For ScS (rock salt), the question is which biaxial strain in the (110) plane brings the maximum zone-centre phonon frequency without LO shift to 358 cm⁻¹, within 2 cm⁻¹. Runs with PBEsol in VASP settle it. We are restricted to the settings -1.5, -0.75, 0, +0.75 and +1.5 %, since these are the only ones for which calculations can be run.

A first calculation at −0.75 % yields 341 cm⁻¹. The value is too low. Since one run alone does not show which way to go, we make a second at 0 %, which gives 325 cm⁻¹. Drawing a straight line through the last two results, we expect the target at about −1.55 %. The closest setting we can use is −1.5 %. It gives 357 cm⁻¹. The target of 358 cm⁻¹ is thus met within the tolerance, and the search ends.